The volume per atom of 9 crystals of space group I-4 is to be calculated with r2SCAN in the unnamed plane-wave code, one candidate at a time, until one meets 13.19 Å³ within 0.70 Å³.

The mean atomic mass is already known for every candidate and is listed in the table below.

| candidate | mean atomic mass (u) |
|---|---|
| MgCu2SnS4 | 49.79 |
| LiAl2AgSe4 | 60.58 |
| Cd2SiGeP4 | 56.18 |
| LiAgB2O4 | 25.05 |
| ZnSnPbSe4 | 101.02 |
| LiCdAgSiS4 | 47.94 |
| LaYV2O8 | 38.14 |
| ZnAu2GeTe4 | 130.29 |
| SrCaTiPbO6 | 47.88 |

Earlier results for crystals of space group I-4 show that those with a higher mean atomic mass mostly have a larger volume per atom, and this guided the choice of candidates. The first candidate is LiAgB2O4, whose volume per atom comes out as 8.51 Å³. The value falls short of the target, so the next candidate has a higher mean atomic mass. This is SrCaTiPbO6, with 47.88 u, and it gives 12.86 Å³. This crystal therefore meets the target of 13.19 Å³, which completes the search after two runs.